Runs with PBEsol in VASP search for the biaxial strain in the (001) plane that brings the minimum direct gap of Si3Ge3N8 (Pm) to 3.32 eV, within 0.01 eV. Runs are possible only at -2.25, -1.5, -0.75 and 0 %.

The first run, at -0.75 %, gives 3.36 eV.

That is too high. One run cannot show which way to go, so a second one follows at -1.5 %. It gives 3.39 eV.

From the last two runs, a linear estimate gives roughly +0.25 %. 0 % is the nearest setting on offer, and it yields 3.32 eV.

This lies within the tolerance. Done in three runs.